Finding a crystal with a wanted volume per atom among crystals of three elements

Which of 11 crystals of three elements has a volume per atom of 9.4 Å³, within 0.6 Å³? To find out, I calculated the volume per atom of the candidates one at a time with PET-OMat-S in UPET 0.3.1.

Each candidate's mean atomic mass, known in advance, is given below:

| candidate | structure | mean atomic mass (u) |
|---|---|---|
| Cd4Te3Se | Cc | 113.9 |
| Ge2SiN4 | R3m | 32.8 |
| HfNb2N3 | P4/mmm | 67.7 |
| CoNiRu | I4mm | 72.9 |
| Ta2SiC | P4/mmm | 100.5 |
| VMoAs2 | P-3m1 | 74.2 |
| Ag4TeSe | Pc | 106.3 |
| ScAlAs2 | R3m | 55.4 |
| YReSi | P4/nmm | 101.1 |
| Cr2TeSe | P-3m1 | 77.6 |
| Ta2Nb4C3 | P-3m1 | 85.5 |

For crystals of three elements, earlier results indicate that the volume per atom is mostly larger where the mean atomic mass is higher. The choice of candidates followed this.

1. The search began with Cd4Te3Se, which gave 34.7 Å³.
2. That is too high, so I took a crystal with a lower mean atomic mass next: ScAlAs2, with a mean atomic mass of 55.4 u. It gave 26.1 Å³.
3. The result being too high, the next candidate was Ge2SiN4, which has a lower mean atomic mass (32.8 u). It gave 9.6 Å³.

The search can stop here, as this crystal matches the target value, 9.4 Å³.